Finding a wanted elastic constant C12 among crystals of space group I4mm that contain germanium

My question here is which of 11 crystals of space group I4mm that contain germanium reaches an elastic constant C12 of 71 GPa, with a tolerance of 6 GPa. I answered it by calculating candidates one after another with SevenNet-l3i5 in SevenNet. The table below gives the formation energy for each candidate, as obtained in earlier calculations.

| candidate | formation energy (eV/atom) |
|---|---|
| VWGe | −0.120 |
| CeNi2SiGe | −0.746 |
| SrSc2HfGe2 | −0.465 |
| NiWGe | 0.087 |
| TaNb3Zn2Ge4Sb2 | −0.111 |
| WSiGe | −0.147 |
| YCu2SiGe | −0.565 |
| TiWGe | −0.332 |
| TaWGe | −0.105 |
| TaNb3In2Ge4Sb2 | −0.162 |
| TaNb3Ge4Sb2As2 | −0.346 |

Among crystals of space group I4mm that contain germanium, a higher formation energy has mostly gone together with a higher elastic constant C12 in earlier results, and I let this guide my choice. For TaNb3In2Ge4Sb2, the first candidate, I obtain 83 GPa. Since the value exceeds the target, the next candidate should have a lower formation energy. I chose TiWGe (−0.332 eV/atom) and obtained 179 GPa. Contrary to expectation, TiWGe moves the result away from the target. The formation energy is thus only a partial guide, but I keep to the search. As the value is too high, I went on to CeNi2SiGe, whose formation energy of −0.746 eV/atom is lower. The calculation gives 70 GPa. This is the crystal I was looking for, so the search ends here, after three runs.